Finding among crystals that contain tantalum a crystal with a target formation energy

We searched among 11 crystals that contain tantalum for one with a formation energy of -0.15 eV/atom, within 0.02 eV/atom, calculating the formation energy of one candidate at a time with PET-OMat-S in UPET.

Each candidate's mean nearest-neighbour distance had been calculated earlier. The values were as follows.

| candidate | mean nearest-neighbour distance (Å) |
|---|---|
| TiTaSiGe (Pmmm) | 2.60 |
| TaRhRu2 (P4/mmm) | 2.75 |
| TiTa5C3N3 (Imm2) | 2.10 |
| TaNbRu6 (P4/mmm) | 2.76 |
| Ta5Ge3 (P6_3/mcm) | 2.65 |
| ZrTa2W2C5 (Imm2) | 2.21 |
| TaNb2P3 (P2/m) | 2.50 |
| Ta2V2Si7Ge (Imm2) | 2.64 |
| TaRh6W (P4/mmm) | 2.72 |
| TaVGe (I4/mmm) | 2.57 |
| TiTaN2 (P-6) | 2.06 |

Among crystals that contain tantalum, earlier results showed that the formation energy was mostly higher where the mean nearest-neighbour distance was larger. The search followed this trend. Starting with TiTaSiGe, we found a formation energy of -0.32 eV/atom. The value lay below the target, so the search moved to a larger mean nearest-neighbour distance. For TaRh6W, with 2.72 Å, the calculation gave -0.43 eV/atom. The result for TaRh6W moved away from the target, against the rule of thumb, so mean nearest-neighbour distance was not all that counted. The search went on. Since the value was below the target, the search moved to a larger mean nearest-neighbour distance with TaNbRu6, at 2.76 Å, which gave -0.14 eV/atom. This crystal met the target within the tolerance, and the search ended after three runs.